# Exercise: finding a wanted band gap among crystals that contain magnesium

We are given 11 crystals that contain magnesium. We look for one whose band gap equals 3.879 eV to within 0.200 eV. Each candidate is calculated separately with LDA in GPAW. Before these calculations, all structures had been relaxed with PBEsol. The following table lists the mean atomic mass of each candidate, which is known beforehand.

| candidate | mean atomic mass (u) |
|---|---|
| Mg3Ru2 (P4_132) | 55.01 |
| Li4MgZnSiGeO8 (Pm) | 21.63 |
| MgZnCd2Te4 (Cm) | 103.11 |
| MgNi5Te6 (P-31m) | 90.28 |
| Mg3CdTe4 (P-4m2) | 86.97 |
| LiMgIn2 (F-43m) | 65.22 |
| Mg6Zn4CdHgO12 (P1) | 38.01 |
| MgZnO2 (Pmn2_1) | 30.42 |
| MgTiO3 (R-3) | 24.03 |
| Mg4CI4 (I4/mmm) | 68.54 |
| MgBe2N2 (P-3m1) | 14.07 |

We can use a trend found in earlier results for crystals that contain magnesium. In these crystals, the band gap is mostly smaller where the mean atomic mass is higher. That guides our choice.

The search begins with Mg3CdTe4, which gives 1.704 eV.

This is too low. So we choose a crystal with a lower mean atomic mass: Mg6Zn4CdHgO12, with 38.01 u. It gives 1.125 eV.

With Mg6Zn4CdHgO12, the search took a step backwards. The mean atomic mass is evidently not the only influence. We keep searching. We are below the target. We therefore move to a lower mean atomic mass. The candidate MgBe2N2 has 14.07 u and gives 4.131 eV.

From the last two points, a straight line predicts a mean atomic mass of roughly 16.08 u. The nearest remaining crystal is Li4MgZnSiGeO8, with 21.63 u. It yields 3.754 eV.

This lies within the tolerance. The search therefore stops at this crystal.